# Selecting from crystals that contain titanium for a required band gap

The question here is which of 12 crystals that contain titanium has a band gap of 3.96 eV, within 0.10 eV. We calculate the band gap for one candidate at a time, using SCAN in GPAW. We took the structures as relaxed with LDA and did not relax them again.

Each candidate's mean atomic mass is already available and is shown in the table.

| candidate | mean atomic mass (u) |
|---|---|
| Ti2NiPtSi4 (Pm) | 57.73 |
| Mg2TiGeO6 (R3) | 26.51 |
| TiMo (Cmmm) | 71.91 |
| Ba2ZrTiO6 (Fm-3m) | 50.97 |
| BaTiO3 (cubic perovskite) | 46.64 |
| BaSrTi2O6 (Fm-3m) | 41.67 |
| BaSrZrTiO6 (F-43m) | 46.00 |
| ZrTiO4 (P-4m2) | 33.85 |
| ZrTiSe4 (P-4m2) | 75.83 |
| TiTaSi4 (F222) | 56.86 |
| Sr2ZrTiO6 (Fm-3m) | 41.03 |
| TiTaN2 (P-6m2) | 64.21 |

In crystals that contain titanium, as earlier results show, the band gap mostly decreases as the mean atomic mass becomes higher. This served as our guide in the search. We start with Sr2ZrTiO6, which gives 3.07 eV. Since the value is too low, the next choice is ZrTiO4, with a lower mean atomic mass of 33.85 u. Its result is 2.95 eV. Against expectation, ZrTiO4 took us further from the target. The mean atomic mass is clearly not the only factor, so we keep searching. Since the value is too low, the next choice is Mg2TiGeO6, with a lower mean atomic mass of 26.51 u. Its result is 3.90 eV. The result for Mg2TiGeO6 is 3.90 eV, close enough to 3.96 eV. That ends the search after three runs.